At which share of Cd replaced by Zn does the mean nearest-neighbour distance of BeCdTeSe (P3m1) come to 2.380 Å, within 0.002 Å? This is answered with calculations in Quantum ESPRESSO, using PBEsol. The only settings that can be computed are 0, 33.3, 66.7 and 100 %.

The first run is at 33.3 %. It gives 2.364 Å. This is too low. With one run, the right direction is unknown. The second run uses 0 %. Its result is 2.379 Å. The result falls inside the tolerance. The search is complete.